The task is to find, among 11 selenium-doped crystals, a crystal with a change in volume per atom of 6.012 %, within 0.200 %. Candidates are calculated one after another with r2SCAN+D3(BJ)-ATM in the unnamed code.

The following table gives the distance to the site's neighbours of the candidates, as obtained in earlier calculations.

\begin{tabular}{lrrr}
\hline
candidate & crystal structure & defect & mean distance to neighbours (Å) \\
\hline
SiO2 & P4\_2/mnm & Se-doped, cell of 24 atoms & 1.958 \\
Na3InP2O8 & C2/m & Se-doped, cell of 42 atoms & 2.172 \\
Mg2PN3 & Cmc2\_1 & Se-doped, cell of 36 atoms & 2.222 \\
ZnCdHgS3 & Cm & Se-doped, cell of 36 atoms & 2.615 \\
CuBC4N4 & P-43m & Se-doped, cell of 40 atoms & 1.682 \\
ZnS & P6\_3mc & Se-doped, cell of 48 atoms & 2.410 \\
SrTiO3 & I4/mcm & Se-doped, cell of 40 atoms & 2.335 \\
Si2N2O & Cmc2\_1 & Se-doped, cell of 60 atoms & 2.208 \\
Al2InAsP2 & P3m1 & Se-doped, cell of 54 atoms & 2.598 \\
Pt3Te4 & R-3m & Se-doped, cell of 28 atoms & 2.585 \\
Al2Ga2As3P & P-4m2 & Se-doped, cell of 32 atoms & 2.538 \\
\hline
\end{tabular}

In earlier results for selenium-doped crystals, the distance to the site's neighbours and the change in volume per atom mostly move in opposite directions: a larger distance to the site's neighbours goes with a smaller change in volume per atom. This is used to select the next candidate.

The first candidate is Se-doped Al2InAsP2, and its change in volume per atom comes out as −0.034 %. The result falls short of the target. The next candidate therefore has a smaller distance to the site's neighbours: Se-doped SiO2 (1.958 Å), which gives 5.948 %. With this value the target of 6.012 % is met within the tolerance, and this crystal is taken as the one sought.